**Finding the pressure at which Li2AuGe (F-43m) reaches a target Drude plasma energy**

The question: at which pressure does the Drude plasma energy of Li2AuGe (F-43m) reach 6.694 eV, within 0.010 eV? We answer it with PBE calculations in VASP. Runs are possible only at 0, 1.5, 3 and 4.5 GPa.

We start at 0 GPa. The result is 6.580 eV.

As the first run was made at an end of the range and fell short, there is just one direction left to explore. Trying 3 GPa gives 6.785 eV.

A straight line through the last two runs reaches the target at about 1.7 GPa. The nearest available setting is 1.5 GPa. It gives 6.691 eV.

This meets the target of 6.694 eV. The search took three runs.

For reference, the full list of runs follows. They are in the order they were done.

```
pressure (GPa)  Drude plasma energy (eV)
0                                  6.580
3                                  6.785
1.5                                6.691
```